Goal: among 16 crystals that contain arsenic, find one with a minimum direct gap of 0.794 eV within 0.080 eV. The minimum direct gap is computed with r2SCANh in VASP 6.6.1 for one candidate after another. All structures used here had already been relaxed with r2SCAN. For each candidate I already have the mean atomic mass:

```
candidate              mean atomic mass (u)
In4AsP3 (P-43m)                          78
Al2SbAs (R3m)                            63
GaAlAs2 (I-42d)                          62
ScPdAs (half-Heusler)                    75
AlIn3As3N (P3m1)                         76
NaSrAs (half-Heusler)                    62
In3Sb2As (I-4m2)                        110
AlIn5Sb3As3 (P3m1)                       99
CdSiAsP (I2_12_12_1)                     62
Ga2In3As5 (C2)                           86
Ga3In2As4N (R3m)                         75
Ga2AsP (P-4m2)                           61
Ga2CuAsS2 (I-4m2)                        57
In3AsP2 (I-4m2)                          80
B2SbAs (R3m)                             55
GaAs (zinc blende)                       72
```

Earlier results for crystals that contain arsenic show that those with a higher mean atomic mass mostly have a smaller minimum direct gap. This relation guides the choice among the candidates.

1. First run: In3AsP2, giving 1.101 eV.
2. The value lies above the target, which points to a higher mean atomic mass. The next candidate is AlIn5Sb3As3, with 99 u, and it yields 0.228 eV.
3. The straight line through the last two results meets the target near a mean atomic mass of 87 u, so I ran Ga2In3As5, whose mean atomic mass of 86 u is the closest left. It gives 0.824 eV.

That is within tolerance of the target, so this is the crystal the search was for.